Finding a crystal with a chosen volume per atom among crystals that contain aluminium

Which of 14 crystals that contain aluminium has a volume per atom of 16.52 Å³, within 0.70 Å³? I calculate the volume per atom candidate by candidate with SevenNet-l3i5 in SevenNet 0.13.0.

The mean atomic mass is already known for each candidate:

\begin{tabular}{lrr}
\hline
candidate & structure & mean atomic mass (u) \\
\hline
Al4Ni3Pt & P4/mmm & 59.89 \\
Al3Co2Rh & P-3m1 & 50.29 \\
Al2Ga2InSb4As & Cm & 87.02 \\
TiAl2PbO6 & P4/mmm & 40.50 \\
Ta4AlTe8 & F-43m & 136.28 \\
MnAlNi2 & P4/mmm & 49.83 \\
Ti3Al & I4/mmm & 42.65 \\
Al2Ga3As3P2 & R3m & 54.98 \\
AlRu2Mo & Heusler & 81.27 \\
LaYAl2O6 & R32 & 37.78 \\
LuYAl2O6 & Imm2 & 41.38 \\
TiTa3Al2C2 & P3m1 & 83.59 \\
Cr2AlB2 & Cmmm & 30.52 \\
BaCaAl7Ga & P2 & 43.60 \\
\hline
\end{tabular}

Earlier results for crystals that contain aluminium show that those with a higher mean atomic mass mostly have a larger volume per atom. I use this to guide the choice of the next candidate.

The first candidate is Al2Ga3As3P2, which gives 22.42 Å³. Too high. The next candidate has a lower mean atomic mass: Cr2AlB2 (30.52 u). The result is 9.50 Å³. A straight line through the last two results puts the target at a mean atomic mass of about 43.81 u. Among the remaining candidates, BaCaAl7Ga comes nearest (43.60 u). It gives 22.52 Å³. From a straight line through the previous two points, I expect the target at a mean atomic mass of roughly 37.57 u. I calculate LaYAl2O6 (37.78 u), the nearest one left, and obtain 10.82 Å³. With the result below the target, I go to a higher mean atomic mass and calculate Ti3Al (42.65 u). It gives 16.75 Å³. This crystal is the one I was looking for, so the search ends here.